Which of these 13 crystals of three elements has a density of 6.471 g/cm³, to within 0.300 g/cm³? We work through them one at a time with PBEsol in VASP. We have the mean atomic mass for all candidates in hand. Here it is.

```
candidate  structure  mean atomic mass (u)
ZrVSi4          P2/c                  42.4
HfSiSe4        P-4m2                  87.1
Cu2P2S7         C2/m                  37.6
Hf2SN2          Immm                  83.4
LiVO2         P4/mmm                  22.5
PdReS4          Imma                  70.1
ZnAuP3          C2/m                  71.1
NbAg5Sn2        Pmm2                 108.7
Ta6CN2          P312                 125.1
Al2CdS4          I-4                  42.1
Mn2FeCo       P4/mmm                  56.2
TaAlO4            Pc                  45.3
Sc2GaN3       Cmc2_1                  33.6
```

A useful guide for crystals of three elements: in earlier results, a higher mean atomic mass mostly came with a higher density. We choose candidates with this in mind.

1. We begin with Ta6CN2 and obtain 15.673 g/cm³.
2. That is too high, so next we take a crystal with a lower mean atomic mass: Al2CdS4, whose mean atomic mass is 42.1 u. It gives 3.163 g/cm³.
3. From the two latest results, a straight line gives a mean atomic mass of roughly 64.0 u. Among those left, PdReS4 is nearest with 70.1 u, and its result is 6.086 g/cm³.
4. Drawing a straight line through the last two points, we expect the target near a mean atomic mass of 73.8 u. So we take ZnAuP3 (71.1 u) and get 6.579 g/cm³.

That meets the target of 6.471 g/cm³ within the tolerance, and the search stops here.